The question was what pressure brings the mean nearest-neighbour distance of SnPb3S4 (Cmmm) to 2.8707 Å, give or take 0.0050 Å. I searched for the answer with PET-OMat-S in UPET. Of all the settings, only 0, 1.5, 3, 4.5 and 6 GPa are open to me for runs.

The first calculation was at 0 GPa. It came out at 2.9660 Å. The value so far was too high. Since pressure usually brings the atoms closer together, I knew which side to go to, and the next run at 1.5 GPa gave 2.9398 Å. A straight line through the last two runs reaches the target at about 5.5 GPa. The nearest setting I could use was 6 GPa, and it gave 2.8697 Å. Close enough to the target, so I stopped here.